This entry searches 13 films with (11-20) faces for a surface energy of 0.662 J/m² within 0.060 J/m². Each candidate is calculated in turn with PET-OMat-S in UPET.

Earlier calculations provide the mean nearest-neighbour distance for all candidates, as shown here.

```
candidate         crystal structure    film  mean nearest-neighbour distance (Å)
YAlO3(11-20)                   R-3c  10.6 Å                                 1.95
NaGeN(11-20)                 P6_3mc   4.7 Å                                 2.03
InCuAuSb(11-20)                P3m1   6.5 Å                                 2.66
AlInAs2(11-20)                  R3m  12.5 Å                                 2.52
MnCrTe2(11-20)                P-3m1   6.3 Å                                 2.73
Al2InAsP2(11-20)               P3m1   4.0 Å                                 2.37
Hf2AlN(11-20)              P6_3/mmc   7.9 Å                                 2.31
Y2Ni2BiSb(11-20)                R3m   4.5 Å                                 2.57
GaInAsP(11-20)                 P3m1   6.1 Å                                 2.44
GaAlN2(11-20)                  P3m1   9.5 Å                                 1.88
AlGaSbAs(11-20)                 R3m   4.2 Å                                 2.49
FeNiTe2(11-20)                P-3m1   7.8 Å                                 2.54
CoPtSi4(11-20)                 R-3m   7.8 Å                                 2.32
```

Earlier results for films with (11-20) faces show that those with a larger mean nearest-neighbour distance mostly have a lower surface energy. This trend guides the choice of candidates, and it applies only to films with (11-20) faces. YAlO3(11-20) comes first and gives 1.214 J/m². This is too high, so a crystal with a larger mean nearest-neighbour distance is next: CoPtSi4(11-20), with 2.32 Å. It gives 1.292 J/m². CoPtSi4(11-20) goes against the expected trend and lands further from the target. The mean nearest-neighbour distance alone does not decide, and the search goes on. The next candidate, InCuAuSb(11-20), has a larger mean nearest-neighbour distance of 2.66 Å and gives 0.626 J/m². This crystal is the one that was looked for. No further candidates are checked.